Target: a density of 7.4 g/cm³, within 0.1 g/cm³, among 9 crystals of space group P2/m. Candidates were calculated one by one with MACE-MPA-0 in MACE 0.3.16. Each candidate's mean atomic mass, already known, is given below.

```
candidate    mean atomic mass (u)
BaSrAs4O12                     40
Sc2GaInN4                      41
Zr4Hf4SiCN6                    75
Al2Co                          38
Zr2HfSnTe8                    125
Al8CoNi4Rh                     44
Si3Ge                          39
LiZnGa2                        53
ZrSiGe2O8                      33
```

The choice is guided by earlier results for crystals of space group P2/m: in these, a higher mean atomic mass usually comes with a higher density. Starting with Zr4Hf4SiCN6, we obtain 9.7 g/cm³. Above the target, hence a lower mean atomic mass: ZrSiGe2O8, with 33 u, gives 5.4 g/cm³. A straight line through the last two results puts the target at a mean atomic mass of about 53 u. Of those left, LiZnGa2 comes nearest (53 u), and it gives 5.5 g/cm³. The closest result was 5.5 g/cm³, obtained for LiZnGa2. That is not close enough, as the results and the guiding rule indicate a mean atomic mass between 53 u and 75 u, and no candidate left untried lies in that range. The search therefore closes without a result.